# Candidates among films that contain manganese for a required net spin moment per atom

Which of 12 films that contain manganese has a net spin moment per atom of 0.570 μB, within 0.060 μB? The net spin moment per atom is calculated with WC in GPAW 26.7.0, one candidate at a time. The crystal structures were relaxed beforehand with PBEsol. The table below lists the candidates together with their density of states near the Fermi level, as obtained in earlier calculations.

\begin{tabular}{lrrr}
\hline
candidate & crystal structure & film & DOS within 0.2 eV of the Fermi level (states/eV per atom) \\
\hline
MnFe5(100) & C2/m & 3.4 Å & 1.406 \\
MnFeSeS(11-20) & R3m & 5.2 Å & 0.758 \\
MnAl2Cu(110) & P4/mmm & 7.9 Å & 0.569 \\
Y2Mn2AlSb(010) & Amm2 & 7.9 Å & 0.847 \\
MnFeCo2(110) & – & 8 Å, Mn at the surface & 0.808 \\
MnZn(110) & CsCl type & 8.3 Å & 0.935 \\
BaMn2P2(101) & – & 7 Å, P at the surface & 0.782 \\
MnCoNiPd(110) & Pmm2 & 8.5 Å & 0.980 \\
MnSi(001) & P2\_13 & 6.7 Å & 0.594 \\
MnCo3(110) & P4/mmm & 5.9 Å & 1.193 \\
MnFe3(110) & P4/mmm & 7.8 Å & 1.184 \\
MnP(100) & Pnma & 7.7 Å & 0.837 \\
\hline
\end{tabular}

For films that contain manganese, a larger net spin moment per atom has mostly been found together with a higher density of states near the Fermi level in earlier results, and candidates are chosen on this basis.

Starting with MnFeSeS(11-20), the result is 1.339 μB. Too high a value calls for a lower density of states near the Fermi level, and MnAl2Cu(110), with 0.569 states/eV per atom, is calculated next, yielding 0.597 μB. This is the crystal that was sought, and the search ends after two runs.